Goal: a mean nearest-neighbour distance of 1.542 Å for B2PN (Amm2), within 0.001 Å, by varying the strain along [100] under uniaxial stress. All runs use PBE+D3(BJ) in Quantum ESPRESSO. Runs are possible only at -4.5, -3, -1.5 and 0 %.

A first run at -1.5 % yields 1.553 Å. The current value is too high. Since stretching a crystal usually moves its atoms apart, the next run uses -3 %, which gives 1.547 Å. The linear estimate from the last two runs is about -4.2 %. The next run uses the nearest available setting, -4.5 %, and gives 1.542 Å. The result lies within the tolerance of the target, and the search stops after three runs.